The task is to find out at which strain along [001] under uniaxial stress the volume per atom of SiGeSn2 (P-4m2) equals 28.06 Å³, within 0.02 Å³, using calculations with r2SCAN in VASP 6.6.1. The available settings are 0, +1, +2 and +3 %, and runs can only be done at these values.

We start at 0 % and get 27.93 Å³. The value so far is too low. Since stretching a crystal usually gives it more volume, the next run uses +2 %, and it gives 28.17 Å³. If we draw a straight line through the last two results, it hits the target at about +1.1 %. We run the nearest available setting, +1 %, and get 28.05 Å³. Good, that lies within the tolerance of the target value. The search ends here.